### Which biaxial strain in the (001) plane gives ZnTe (zinc blende) the wanted volume per atom

Runs with PBE+D3 in CP2K 2026.2 were used to locate the biaxial strain in the (001) plane at which the volume per atom of ZnTe (zinc blende) equals 28.601 Å³ to within 0.020 Å³. Runs are restricted to the following settings: -1.5, -1, -0.5 and 0 %.

The first run, at 0 %, gives 28.867 Å³. So far the value is too high. The next setting follows from the fact that stretching a crystal usually gives it more volume, which points to −1 %. Its result is 28.614 Å³. With this result inside the tolerance, the search is complete after two runs.